Target: a mean nearest-neighbour distance of 2.441 Å (within 0.001 Å) for Pt6Si2Ge (P31m). The biaxial strain in the (0001) plane is varied and each setting is calculated with PET-MAD-S 1.6 in UPET. Calculations are available only at 0, +0.75, +1.5 and +2.25 %.

The first run, at +0.75 %, gives 2.435 Å. The value so far is too low. Since stretching a crystal usually moves its atoms apart, the next run uses +1.5 %, which gives 2.439 Å. Right direction, not far enough: the next run is at +2.25 %, giving 2.444 Å. The search ends without a setting that satisfies the tolerance. The results for the neighbours +1.5 % and +2.25 % lie on either side of 2.441 Å. The better of the two is +1.5 %, at 2.439 Å. Linear interpolation between them suggests a setting of about +1.80 %.